Calculations with r2SCAN in the unnamed plane-wave code, performed for one candidate at a time, were used to find which of 13 sulfur-doped crystals has a gap between filled and empty levels of 1.35 eV, within 0.10 eV. Below, the candidates are listed together with their change in volume per atom, taken from earlier calculations.

```
candidate    crystal structure                     defect  change in volume (%)
Ba2ZrO4                 I4/mmm  S-doped, cell of 35 atoms                   4.1
CaPdBN                  P4/nmm  S-doped, cell of 32 atoms                   2.7
Ba2In2O5                  Ima2  S-doped, cell of 36 atoms                   3.5
AlN                zinc blende  S-doped, cell of 54 atoms                   2.3
CaV2O6                    C2/m  S-doped, cell of 54 atoms                   2.6
TaNbP2                    Imm2  S-doped, cell of 36 atoms                  −0.2
BaSrCa2Sb2O               I4mm  S-doped, cell of 35 atoms                   3.0
In3As2P                   Pmm2  S-doped, cell of 24 atoms                   1.5
ZnAl2O4                 spinel  S-doped, cell of 28 atoms                   4.7
GaCuSe2                  I-42d  S-doped, cell of 32 atoms                  −1.0
BaCu2O2               I4_1/amd  S-doped, cell of 30 atoms                   3.7
Ta2VO6                P4_2/mnm  S-doped, cell of 36 atoms                   2.8
SiB3                      Imma  S-doped, cell of 32 atoms                   0.8
```

For sulfur-doped crystals, earlier results indicate that the gap between filled and empty levels is mostly larger where the change in volume per atom is larger. This served as a guide in the search.

We began with S-doped BaCu2O2, whose gap between filled and empty levels comes out as 1.66 eV. With the value above the target, we turned to S-doped Ba2In2O5, whose change in volume per atom is smaller at 3.5 %, giving 1.32 eV. The search among crystals stopped here, with the sought crystal identified after two runs.